Which of the crystals of space group Pm meets a minimum direct gap target

Aim: among 11 crystals of space group Pm, find one with a minimum direct gap of 1.347 eV, within 0.070 eV. Candidates are calculated one by one with HSE06@PBE in GPAW. The structures used here were first relaxed with PBEsol.

The table gives the known mean atomic mass of each candidate.

| candidate | mean atomic mass (u) |
|---|---|
| HfMoO5 | 51 |
| MgBe3O4 | 14 |
| Mg3Zn4CdO8 | 36 |
| AlGa2InSb4 | 96 |
| Mg4TeSe2S | 52 |
| Mg2Zn2Te3S | 74 |
| Al4SeS3 | 35 |
| AlGa2InAs4 | 73 |
| Pb4Te3S | 155 |
| AlGa2InP4 | 51 |
| AlGaIn2N4 | 48 |

The choice of candidate relies on earlier results for crystals of space group Pm, in which a higher mean atomic mass mostly came with a smaller minimum direct gap. Run 1: MgBe3O4. Result 7.415 eV. Since the value is above the target, AlGa2InSb4 follows, with its higher mean atomic mass of 96 u. It gives 0.913 eV. A lower mean atomic mass should raise the result. Candidate Mg2Zn2Te3S (74 u) gives 1.371 eV. That matches the target within tolerance. The search ends with this crystal.